Using PET-OMAD-S in UPET 0.3.1, we looked for the pressure at which the density of Zr2HfNb2N5 (R3m) equals 9.435 g/cm³ to within 0.030 g/cm³. The calculations can only be carried out at 0, 4, 8, 12 and 16 GPa, so the answer has to come from among these settings.

Starting from 0 GPa, the result is 9.165 g/cm³.

Our current value is too low. Physics points the way here: pressure raises the density. Following that, we moved to 4 GPa and obtained 9.308 g/cm³.

The linear estimate from the last two runs is about 7.6 GPa. The closest setting we can use is 8 GPa, which yields 9.447 g/cm³.

That is close enough to the target of 9.435 g/cm³, and no further runs are needed.